## Minimum direct gap of LaFe2BiO6 (R3) as a function of biaxial strain in the (11-20) plane

Target: a minimum direct gap of 0.68 eV ± 0.03 eV for LaFe2BiO6 (R3). Setting varied: biaxial strain in the (11-20) plane. Method: PBE in CP2K. Runs are available only at -4.5, -3, -1.5 and 0 %.

The first run, at −1.5 %, gives 0.92 eV. Too high, but one run gives no direction. A second run at −4.5 % yields 0.61 eV. The results at −4.5 % and −1.5 % lie on either side of the target. The run at −3 % in between gives 0.77 eV. Neither −4.5 % nor −3 % gives a result within the tolerance, although the target of 0.68 eV falls between them. These are neighbouring settings, so no other choice remains. The closest result is 0.61 eV, for −4.5 %, and a straight line between the two points reaches the target at about −3.8 %.